Among 14 yttrium-doped crystals, we search for one with a change in volume per atom of 1.4 % within 0.1 %, calculating each candidate separately with PET-OMat-S in UPET 0.3.1.

Earlier calculations give the following values of distance to the site's neighbours for the candidates.

| candidate | crystal structure | defect | mean distance to neighbours (Å) |
|---|---|---|---|
| LaAuPb | P6_3mc | Y-doped, cell of 24 atoms | 3.519 |
| La2Au5Pd5 | P-3m1 | Y-doped, cell of 36 atoms | 3.469 |
| GdCo5 | P6/mmm | Y-doped, cell of 36 atoms | 3.049 |
| LuF3 | P-3m1 | Y-doped, cell of 36 atoms | 2.284 |
| KCuH3 | I4/mcm | Y-doped, cell of 40 atoms | 2.429 |
| HfSiC2 | R3m | Y-doped, +2.25% biaxial strain in the (0001) plane, cell of 28 atoms | 2.307 |
| ZrSe2 | Pca2_1 | Y-doped, cell of 24 atoms | 2.895 |
| BaBiO3 | C2/m | Y-doped, cell of 30 atoms | 2.301 |
| LaCu5 | P6/mmm | Y-doped, cell of 36 atoms | 3.152 |
| ZrTiO4 | P2/c | Y-doped, cell of 24 atoms | 2.362 |
| Al3InN4 | Pm-3m | Y-doped, cell of 32 atoms | 2.188 |
| Zr3GeO8 | I-42m | Y-doped, cell of 24 atoms | 2.338 |
| TiO2 | I4_1/amd | Y-doped, cell of 54 atoms | 2.175 |
| Zr2HfTiO8 | I-4 | Y-doped, cell of 48 atoms | 2.229 |

Among yttrium-doped crystals, a larger distance to the site's neighbours has mostly come with a smaller change in volume per atom in earlier results. The search used this to decide which candidate to try.

Starting with Y-doped GdCo5, the calculated change in volume per atom is -0.2 %. The value lies below the target. The next candidate, Y-doped KCuH3, has a smaller distance to the site's neighbours of 2.429 Å and gives -4.2 %. Contrary to the rule of thumb, the result for Y-doped KCuH3 is further from the target. This means the distance to the site's neighbours is not all that counts, and another candidate is needed. Since the value is too low, the next candidate is Y-doped TiO2, with a smaller distance to the site's neighbours of 2.175 Å. Its result is 2.4 %. From a straight line through the last two results, the target should lie at a distance to the site's neighbours of about 2.213 Å. Y-doped Zr2HfTiO8, at 2.229 Å, is the nearest of those left and gives 1.4 %. This crystal is therefore the one the search was looking for.